The aim was to identify, among 10 crystals of space group C2/m that contain sulfur, a crystal whose volume per atom equals 24.6 Å³ to within 0.3 Å³. Calculations at the PBE level were run with VASP for one candidate at a time. The mean atomic mass was available for every candidate in advance and is tabulated below.

| candidate | mean atomic mass (u) |
|---|---|
| Zr2WSnS8 | 61.79 |
| Hf2WSnS8 | 76.33 |
| Ag2SnPbS4 | 83.74 |
| RbAu3S2 | 123.42 |
| YTaPb2S6 | 87.66 |
| Ti2WSnS8 | 54.56 |
| Mg4ZnS5 | 32.29 |
| AgPS3 | 47.00 |
| Sn4SeS3 | 81.25 |
| LiCu3Ru2S6 | 49.34 |

Since, for crystals of space group C2/m that contain sulfur, a higher mean atomic mass has mostly been accompanied by a larger volume per atom in earlier results, candidates are chosen with this in view. Mg4ZnS5 was calculated first, yielding a volume per atom of 17.6 Å³. The value falls short of the target. Accordingly, Ag2SnPbS4, whose mean atomic mass is higher at 83.74 u, was calculated next and yielded 21.4 Å³. A result below the target was obtained, so RbAu3S2 was selected, having a higher mean atomic mass of 123.42 u. The calculation gave 29.8 Å³. The value exceeds the target. Accordingly, YTaPb2S6, whose mean atomic mass is lower at 87.66 u, was calculated next and yielded 24.7 Å³. This crystal meets the tolerance and is recorded as the result of the search, which required four runs.